Finding the biaxial strain in the (001) plane at which La2YCu3O6 (C2/m) reaches a target mean nearest-neighbour distance

We sought the biaxial strain in the (001) plane at which the mean nearest-neighbour distance of La2YCu3O6 (C2/m) reaches 1.970 Å, within 0.001 Å, using SevenNet-l3i5 calculations in SevenNet. Within this study, runs can be made at -1.5, 0, +1.5 and +3 % and at no other setting.

The first run, at -1.5 %, gives 1.960 Å. At this stage the result was too low. It is known that stretching a crystal usually moves its atoms apart, so 0 % was chosen next, giving 1.962 Å. Because the previous step did not go far enough, the next run was at +1.5 %. It gives 1.966 Å. Linear estimation from the last two results places the target near +3.0 %, so we ran +3 %, which yields 1.970 Å. Since this result is within the tolerance, no further runs were needed. In total, the search took four runs.

In the following table, the runs are collected in the order in which they were carried out.

| strain (%) | mean nearest-neighbour distance (Å) |
|---|---|
| -1.5 | 1.960 |
| 0 | 1.962 |
| 1.5 | 1.966 |
| 3 | 1.970 |